Among 12 crystals that contain arsenic, we looked for a transverse speed of sound of 3.3 km/s, within 0.1 km/s. The transverse speed of sound was computed with PBEsol in VASP for one candidate at a time.

Earlier calculations give the volume per atom of every candidate. These values are listed below.

<table>
<tr><th>candidate</th><th>volume per atom (Å³)</th></tr>
<tr><td>AlGa2InAs4 (P-42m)</td><td>24.06</td></tr>
<tr><td>Li2Mg2BiAs (P-4m2)</td><td>22.36</td></tr>
<tr><td>Al3BAs2P2 (Pm)</td><td>19.08</td></tr>
<tr><td>TaNbAs4 (Cm)</td><td>17.71</td></tr>
<tr><td>CuAsS (Pnma)</td><td>18.93</td></tr>
<tr><td>Al3InAs4 (R3m)</td><td>24.17</td></tr>
<tr><td>GaAlAs2 (Pmn2_1)</td><td>22.80</td></tr>
<tr><td>GaInBiAs (P-4m2)</td><td>29.84</td></tr>
<tr><td>Nb2AsP (Imm2)</td><td>16.33</td></tr>
<tr><td>AlGa4As2P3 (R3m)</td><td>21.16</td></tr>
<tr><td>ZnSnAs2 (I-42d)</td><td>25.09</td></tr>
<tr><td>SrPdPtAs2 (P4/nmm)</td><td>19.54</td></tr>
</table>

For crystals that contain arsenic, earlier results show that the transverse speed of sound is mostly lower where the volume per atom is larger. The search made use of this.

For SrPdPtAs2, the first candidate, the transverse speed of sound is 1.9 km/s. To raise the result, we chose Nb2AsP, whose volume per atom is smaller (16.33 Å³). This gives 3.8 km/s. A straight line through the last two results puts the target at a volume per atom of about 17.17 Å³. Of the remaining candidates, TaNbAs4 comes nearest (17.71 Å³). It gives 3.4 km/s. This crystal meets the target of 3.3 km/s, and the search ends.